The lattice parameter b of CoNiPd2Ge4 (Pm) as a function of share of Ge replaced by Ga

This brief looks for the share of Ge replaced by Ga at which CoNiPd2Ge4 (Pm) has a lattice parameter b of 3.400 Å, to within 0.004 Å. The calculations use LDA and are run with the unnamed plane-wave code. For reference, the available settings are 0, 6.25, 12.5 and 25 %, and no others.

A first run is made at 25 %. The result is 3.307 Å. Since the first run already used the outermost setting and fell short, only one side of the range is left to try. With 12.5 %, the value comes out at 3.342 Å. Continuing in the same direction, the next run is at 6.25 %, with a result of 3.368 Å. That was a step in the right direction, though too short. At 0 %, further along, the result is 3.397 Å. This lies within the tolerance, so the search ends after four runs.